## Selection among crystals that contain boron by effective hole mass

Which of 11 crystals that contain boron has an effective hole mass of 0.177 mₑ within 0.010 mₑ? Candidates are calculated one at a time with LDA in GPAW. The crystal structures were relaxed beforehand with a different method, PBEsol. For each candidate, minimum direct gap is already available from earlier calculations:

| candidate | structure | minimum direct gap (eV) |
|---|---|---|
| Al3BAs4 | Amm2 | 0.4 |
| GaBP2 | R3m | 1.2 |
| AlGaB2N4 | Amm2 | 3.2 |
| GaBSbP | P3m1 | 0.9 |
| CuBS2 | I-42d | 1.6 |
| B2PN | P-4m2 | 0.4 |
| B4AsP3 | I-42m | 1.5 |
| LiSiBS4 | I-4 | 3.3 |
| LiSiBSe4 | I-4 | 2.9 |
| B3SbAsP | Cm | 1.1 |
| BP | wurtzite | 2.8 |

Among crystals that contain boron, minimum direct gap and effective hole mass mostly rise together in earlier results: a larger minimum direct gap goes with a larger effective hole mass. The search uses this.

Candidate 1: GaBP2. Result: 0.259 mₑ. The result is above the target, so the next candidate has a smaller minimum direct gap: GaBSbP, at 0.9 eV. It gives 0.237 mₑ. Since the value exceeds the target, Al3BAs4 is chosen next for its smaller minimum direct gap of 0.4 eV. Result: 0.182 mₑ. This crystal meets the target of 0.177 mₑ within tolerance. The search ends after three runs.